The task is to find one of 15 crystals of three elements whose density is 4.865 g/cm³, within 0.300 g/cm³. The density is obtained from calculations with SevenNet-l3i5 in SevenNet, made for a single candidate at a time.

Each candidate's mean atomic mass is known beforehand, as the following table shows.

| candidate | mean atomic mass (u) |
|---|---|
| Al2CoAg (P4/mmm) | 55.2 |
| NdPdBi (half-Heusler) | 153.2 |
| HfMoC (P3m1) | 95.5 |
| Ti3CO8 (P3m1) | 23.6 |
| Ge3SnO8 (C2/m) | 38.7 |
| MgGeO3 (I4/mcm) | 29.0 |
| MgZnO2 (R3m) | 30.4 |
| ZnCrSi (C2) | 48.5 |
| Cu2PdPt (C2/m) | 107.1 |
| LiPt2Ge (Heusler) | 117.4 |
| Hf3SnS8 (P-4m2) | 75.9 |
| Ru5Si4Ge (R-3m) | 69.0 |
| Ru2SiGe (Heusler) | 75.7 |
| LuTaO4 (Pnc2) | 70.0 |
| Mg3Zn2O5 (C2/m) | 28.4 |

Previous calculations on crystals of three elements indicate that the density is mostly higher where the mean atomic mass is higher. This relation, limited to crystals of three elements, is used to choose the next candidate.

We begin with Ti3CO8, for which the calculation gives 1.947 g/cm³. Being too low, this points towards a higher mean atomic mass. The candidate Al2CoAg, with a mean atomic mass of 55.2 u, gives 6.519 g/cm³. Joining the last two results by a straight line suggests a mean atomic mass of about 43.8 u for the target. Among the crystals not yet calculated, ZnCrSi, with 48.5 u, lies nearest, and its result is 6.089 g/cm³. This is too high, so a crystal with a lower mean atomic mass comes next: Ge3SnO8, whose mean atomic mass is 38.7 u. It gives 6.168 g/cm³. The result for Ge3SnO8 departs from the target, against the rule of thumb, which makes clear that the mean atomic mass is not all that counts. The search proceeds nonetheless. Being too high, this points towards a lower mean atomic mass. The candidate Mg3Zn2O5, with a mean atomic mass of 28.4 u, gives 4.776 g/cm³. The value lies within the tolerance, so this is the crystal the search was meant to find.